The question is at which thickness of a film with (110) faces the ionisation energy of BN (zinc blende) reaches 6.60 eV, within 0.02 eV. Calculations with PBEsol in GPAW answer it. Runs are available only at the following settings: 3.8, 5.1, 6.4 and 7.7 Å.

At 5.1 Å the result is 6.54 eV. This falls short of the target. A second setting is tried to see the trend. At 3.8 Å the result is 6.28 eV. The search went the wrong way. Going to the other side, at 7.7 Å, gives 6.63 eV. Between 5.1 Å and 7.7 Å the value passes the target. The setting 6.4 Å is tried next. It yields 6.59 eV. The tolerance is met. The search is complete after four runs.